## Crystals of space group P4/nmm: which one has the wanted volume per atom

The target is a volume per atom of 17.719 Å³, with a tolerance of 0.400 Å³. There are 11 crystals of space group P4/nmm to choose from. Each volume per atom comes from a PBE+D3(BJ) calculation in Quantum ESPRESSO. Below is the mean atomic mass of each candidate, known before the search.

| candidate | mean atomic mass (u) |
|---|---|
| SrCaF4 | 33.95 |
| BiIO | 117.29 |
| BaO | 76.66 |
| NaHS | 18.69 |
| CaSnF4 | 39.13 |
| BaBiS2F | 85.89 |
| CaCdF4 | 38.08 |
| PbO | 111.60 |
| LuIO | 105.96 |
| CuSe | 71.26 |
| BiClO | 86.81 |

The choice of candidate relies on earlier results for crystals of space group P4/nmm. In those results, the volume per atom is mostly larger where the mean atomic mass is higher.

First, CaSnF4 is calculated. It gives 15.163 Å³. This lies below the target. Next is CuSe, whose mean atomic mass is higher, at 71.26 u. Its result is 17.829 Å³. The search is complete after two runs. This crystal meets the target.